It was to be determined at which strain along [0001] under uniaxial stress the uniaxial stress of GaAlAs2 (R3m) comes to 2.12 GPa within 0.20 GPa. Calculations were performed with VASP at the r2SCAN level. Only the settings -1.5, -0.75, +0.75 and +1.5 % can be used for the runs.

The search was started at +0.75 %. The result was 1.05 GPa. So far the result is too low. It is known that more stretching needs more tensile stress. Accordingly, +1.5 % is chosen as the next setting, and 2.09 GPa is obtained. This lies within the tolerance, and the search is ended.